**Searching films that contain selenium for a target surface energy**

There are 13 films that contain selenium to choose from. We want one with a surface energy of 0.303 J/m², give or take 0.040 J/m². Each candidate is calculated in turn with PBEsol in VASP 6.6.1. For each candidate, the mean nearest-neighbour distance comes from earlier calculations. They are listed here.

\begin{tabular}{lrrr}
\hline
candidate & crystal structure & film & mean nearest-neighbour distance (Å) \\
\hline
In2AgAsSe2(100) & I-4m2 & 10.7 Å & 2.591 \\
FeCo2Se4(001) & C2/m & 5.3 Å & 2.234 \\
MgCd2HgSe4(010) & Cm & 6.4 Å & 2.571 \\
PdSeS(001) & P2\_1/c & 5.6 Å & 2.236 \\
LaBiSe2O(100) & P4/nmm & 8.2 Å & 2.511 \\
VSbSe4(110) & Imma & 10.3 Å & 2.451 \\
Pb3TeSeS(110) & I4mm & 9.3 Å & 2.881 \\
Zn3Hg2SeS4(010) & Imm2 & 5.9 Å & 2.357 \\
Cd3Se2S(11-20) & P-3m1 & 7.9 Å & 2.568 \\
Sn2TeSe(11-20) & R-3m & 8.6 Å & 2.822 \\
RuSe2(001) & Pa-3 & 8.9 Å & 2.388 \\
Gd2SeO2(11-20) & P-3m1 & 5.8 Å & 2.352 \\
GaAgTeSe(11-20) & P3m1 & 5.8 Å & 2.508 \\
\hline
\end{tabular}

Among films that contain selenium, a larger mean nearest-neighbour distance mostly goes with a lower surface energy, according to earlier results. The search uses this to pick the next candidate.

The search begins with MgCd2HgSe4(010). The calculation gives 0.364 J/m². Too high. In2AgAsSe2(100) has a larger mean nearest-neighbour distance, namely 2.591 Å, so it comes next. It gives 0.445 J/m². The result for In2AgAsSe2(100) moved away from the target, against the rule of thumb. So the mean nearest-neighbour distance is not all that counts. The search goes on. To bring the value down, we need a larger mean nearest-neighbour distance. Sn2TeSe(11-20) has 2.822 Å and gives 0.325 J/m². This is the crystal the search was looking for.